# Searching among crystals of space group I4/mmm that contain oxygen for a target minimum direct gap

The task is to find, among 14 crystals of space group I4/mmm that contain oxygen, one whose minimum direct gap is 0.873 eV to within 0.100 eV. Each candidate is calculated in turn with PBE in CP2K.

From earlier calculations we already know the formation energy of every candidate. These values are collected in the following table.

| candidate | formation energy (eV/atom) |
|---|---|
| Sc2SeO2 | −2.88 |
| CsAgO | −0.75 |
| Ba4Sb2O | −1.52 |
| Na2HgO2 | −1.05 |
| Ca4Sb2O | −1.63 |
| Li2MgTa2O7 | −2.62 |
| Zr2N2O | −2.17 |
| Sc2SO2 | −2.90 |
| Li2Ta2PbO7 | −2.52 |
| Ag4WO4 | −0.70 |
| Sr3Hf2O7 | −3.30 |
| Li2MgNb2O7 | −2.39 |
| Sr4Sb2O | −1.56 |
| Lu2MgO4 | −2.92 |

Earlier results for crystals of space group I4/mmm that contain oxygen show that those with a higher formation energy mostly have a smaller minimum direct gap. We use this to guide the choice. The search starts at Lu2MgO4, and the minimum direct gap we obtain is 3.266 eV. To bring the result down, we pick a crystal with a higher formation energy, namely CsAgO at −0.75 eV/atom. The calculation gives 1.443 eV. Since we are above the target, we move to a higher formation energy. The candidate is Ag4WO4 (−0.70 eV/atom), and it gives 0.854 eV. Ag4WO4 meets the target with 0.854 eV, after three runs.